To find an effective electron mass of 0.53 mₑ, within 0.02 mₑ, among 12 crystals that contain indium, I ran PBE calculations in the unnamed plane-wave code for one candidate after another. The band gap of each candidate is known from earlier calculations and is listed below.

```
candidate,band gap (eV)
Mg2Al3InO8 (Cm),2.9
AlGa2In2P5 (I-4m2),1.1
TaInGe2O6 (P4/mmm),0.8
GaInN2 (R-3m),0.4
Sc2Al2InN5 (Cm),1.7
Al4In4SbAs3P4 (R3m),0.7
LaInCu2O4 (C2/m),1.1
Al5InSbAs3P2 (P1),1.1
Lu4NbInO10 (Cc),2.9
Sc3InO6 (R-3),3.8
Al2GaInAs2P2 (P3m1),0.8
MgAlInO4 (R3m),2.5
```

Among crystals that contain indium, a larger band gap has generally gone together with a larger effective electron mass in earlier results. The selection here is guided accordingly.

1. The calculation for Al2GaInAs2P2, the first candidate, gives 0.11 mₑ.
2. Too low, so Mg2Al3InO8 was next, as its band gap of 2.9 eV is larger. The result was 0.33 mₑ.
3. Since the result is below the target, I chose a crystal with a larger band gap, namely Sc3InO6 (3.8 eV), which gave 0.55 mₑ.

This is the crystal in question, and the search ends after three runs.